## How thickness of a film with (110) faces controls the electron affinity of AlN (zinc blende)

We look for the thickness of a film with (110) faces that gives AlN (zinc blende) an electron affinity of 3.114 eV, to within 0.020 eV. Each run is a PBEsol calculation in VASP 6.6.1. Only a limited set of settings is available. It consists of 4.6, 6.2, 7.7 and 9.3 Å.

First try: 4.6 Å. This gives 3.610 eV. Because the first run sat at the end of the range and came out too high, only one side can be searched. 6.2 Å is tried next. It yields 3.307 eV.

Right direction, too short a step. We go on to 7.7 Å and get 3.207 eV. Closer, but not there. A run further on, at 9.3 Å, gives 3.113 eV. That is close enough to 3.114 eV. The search stops after four runs.